Finding the biaxial strain in the (111) plane at which KNbH3 (cubic perovskite) reaches a target mean nearest-neighbour distance

This section seeks the biaxial strain in the (111) plane that brings the mean nearest-neighbour distance of KNbH3 (cubic perovskite) to 2.174 Å, within 0.002 Å. The calculations are done with PBE in VASP. Within this work, runs are possible at -2, -1, 0, +1 and +2 % and at no other settings.

Starting at 0 %, the calculation gives 2.157 Å.

It is known that stretching a crystal usually moves its atoms apart. With the present value too low, the next run therefore uses +1 %, which yields 2.165 Å.

According to a linear estimate from the last two runs, the target lies near +2.1 %. The closest available setting, +2 %, gives 2.173 Å.

With this value inside the tolerance, the search is complete after three runs.